# Searching among crystals of space group R-3m that contain palladium for a prescribed density

Which of 9 crystals of space group R-3m that contain palladium has a density of 9.64 g/cm³, within 0.30 g/cm³, is examined here with r2SCAN in VASP, the density being calculated for one candidate at a time. Each candidate's mean atomic mass, already known, is given in the table below.

| candidate | mean atomic mass (u) |
|---|---|
| NiPdO2 | 49.3 |
| CoPd | 82.7 |
| MgPdO2 | 40.7 |
| Co2Ni2Pd | 68.3 |
| CuPdO2 | 50.5 |
| PdPt | 150.8 |
| Pd3Pb2Se2 | 127.4 |
| NiPd | 82.6 |
| AuPd | 151.7 |

Among crystals of space group R-3m that contain palladium, a higher mean atomic mass has been found in earlier results to go mostly with a higher density, and the selection was guided accordingly.

1. For PdPt, the first crystal calculated, the density comes out as 16.57 g/cm³.
2. To lower the result, a crystal with a lower mean atomic mass is selected: Co2Ni2Pd (68.3 u). Its calculation yields 9.71 g/cm³.

This crystal meets the target within the tolerance and is thus the one being looked for.